### Finding the biaxial strain in the (100) plane that gives WMoSe2S2 (Cm) a wanted in-plane stress

The question here concerns WMoSe2S2 (Cm): what biaxial strain in the (100) plane brings its in-plane stress to 2.35 GPa, give or take 0.20 GPa? Calculations with PET-MAD-S 1.6+D3(BJ), carried out in UPET 0.3.1, provide the answer. A run is possible at each of -1, -0.5, +0.5 and +1 %, and these are the only settings we can use.

The first run, at -1 %, gives -2.60 GPa. The result up to this point is too low. It is known that more stretching needs more tensile stress, so the setting has to be shifted accordingly, and with -0.5 % the calculation gives -1.33 GPa. If the last two results are joined by a straight line, the target falls at about +0.95 %. The closest setting on offer is +1 %, which gives 2.22 GPa. The result is close enough to the target value of 2.35 GPa to fall within the tolerance, and the search is complete after three runs.